The question is simple to state: what share of Mg replaced by Al gives Mg (hcp) a density of 2.4 g/cm³, to within 0.1 g/cm³? Calculations with PBEsol in VASP provide the answer. For this question, I am limited to 0, 37.5, 62.5, 87.5 and 100 %.

I begin at 37.5 %, which gives 2.1 g/cm³. Since the result lies below the target and one run says nothing about the direction, I add a run at 87.5 %, which gives 2.6 g/cm³. The linear estimate from the last two runs puts the target at about 67 %. The nearest setting I can use is 62.5 %, and there I get 2.4 g/cm³. With this I have reached 2.4 g/cm³ within the tolerance, after three runs in all.